### A set band gap sought among crystals of three elements

Task: find which of 14 crystals of three elements had a band gap of 2.24 eV, within 0.10 eV. The band gap was calculated with PBE in Quantum ESPRESSO, one candidate at a time. Known from previous calculations, the formation energy of the candidates was as follows.

| candidate | structure | formation energy (eV/atom) |
|---|---|---|
| TiWO5 | Pmc2_1 | -2.43 |
| TiGeO4 | P-42_1m | -2.27 |
| Y2AlN3 | P-3m1 | -1.36 |
| AlCoIr2 | P-3m1 | -0.28 |
| SbPO5 | C2/c | -1.71 |
| ZrCoAs | half-Heusler | -0.85 |
| Na5LiF6 | P-3m1 | -2.72 |
| TiSiO4 | Pnc2 | -2.75 |
| Y2Sc5N7 | R-3m | -1.82 |
| CuPtSb | half-Heusler | -0.20 |
| ZrTiN2 | P4/mmm | -1.68 |
| MgBe4Cu | F-43m | -0.02 |
| CoNiGe | P3m1 | -0.16 |
| Ga2AsP | Pmn2_1 | -0.37 |

Among crystals of three elements, a higher formation energy had mostly gone with a smaller band gap in earlier results. The search was steered by this. Started with Y2AlN3, which gave 0.52 eV. Result too low. Moved to a lower formation energy with TiWO5 (-2.43 eV/atom): 2.28 eV. Its result lay within the tolerance, so this was the crystal looked for. The search ended after two runs.